### In search of the right pressure: the density of states near the Fermi level of Ta2NbCo9 (P4/mmm)

At which pressure does the density of states near the Fermi level of Ta2NbCo9 (P4/mmm) come to 0.99 states/eV per atom, within 0.01 states/eV per atom? I tried to answer this with PBE calculations in CP2K. I could only run the calculations at 0, 5, 10 and 15 GPa, so the answer has to come from those settings.

I began with 0 GPa, which gives 1.04 states/eV per atom.

At the edge of the available range, the first setting gives a value above the target. The search is thus restricted to one side. Setting 10 GPa is tried next and yields 0.99 states/eV per atom.

That is close enough to the target of 0.99 states/eV per atom, so the search ends after two runs.